# Adjusting the pressure to set the basal-plane Drude plasma energy of HfTe2 (CdI2 type)

This search aims to find the pressure at which HfTe2 (CdI2 type) attains a basal-plane Drude plasma energy of 4.278 eV, to within 0.070 eV, using PBE+D3(BJ) calculations in GPAW. Runs were possible at 0, 2, 4, 6 and 8 GPa and at no other settings, which limits the question to these points.

We begin at 8 GPa, which yields 4.790 eV. With the first run at a limit of the range and its value too high, the search could move in one direction only. It turned next to 4 GPa, and the result was 4.246 eV. This lies within the tolerance, so the search ends here.